For InPd2Ge (C222), we search for the pressure that gives a lattice parameter a of 2.952 Å, with a tolerance of 0.005 Å. The calculations use PBEsol in VASP 6.6.1. The settings we are able to run are 0, 2.5, 5, 7.5 and 10 GPa, and no others.

At 7.5 GPa, our first calculation gives 2.902 Å. The result so far is too low. Since pressure usually shortens the lattice parameters, the next run uses 5 GPa, which gives 2.926 Å.

A straight line through the last two runs reaches the target at about 2.3 GPa. The nearest setting available is 2.5 GPa, which gives 2.954 Å. This is within the tolerance of the target, so the search stops here.

The following table gives each run mentioned so far, in the order in which it was made.

```
pressure (GPa)  a (Å)
7.5             2.902
5               2.926
2.5             2.954
```